We sought the crystal among 8 crystals that contain copper whose Debye temperature is 245.80 K, within 10.00 K. The Debye temperature was calculated for one candidate at a time with PBE in SIESTA.

Each candidate is listed below with its known mean atomic mass.

```
candidate	mean atomic mass (u)
Mg3Cu2O5 (I4/mmm)	28.0
ZnCuSe2 (R3m)	71.7
CuSn2 (fluorite)	100.3
CdCu2Sn (P-6m2)	89.6
MgCuSn (half-Heusler)	68.9
GaCuO2 (P6_3/mmc)	41.3
ZnCuO2 (R3m)	40.2
ZrCu2Hg (Heusler)	104.7
```

The search is guided by a trend seen in earlier results for crystals that contain copper. In these, a higher mean atomic mass is mostly accompanied by a lower Debye temperature.

The first candidate was CuSn2, with a Debye temperature of 170.01 K.

To raise the result, the next candidate needed a lower mean atomic mass. ZnCuSe2, with 71.7 u, gave 210.13 K.

The last two results define a straight line that reaches the target at a mean atomic mass of about 46.3 u. The nearest remaining candidate, GaCuO2 with 41.3 u, gave 442.77 K.

A linear estimate from the last two results places the target near a mean atomic mass of 67.0 u. The closest remaining candidate is MgCuSn (68.9 u), which gave 315.37 K.

The search ended without a match. Given the results so far and the rule that guided the search, the wanted crystal should have a mean atomic mass between 68.9 u and 71.7 u. None of the untried candidates falls within this interval. The closest result was that of ZnCuSe2, at 210.13 K.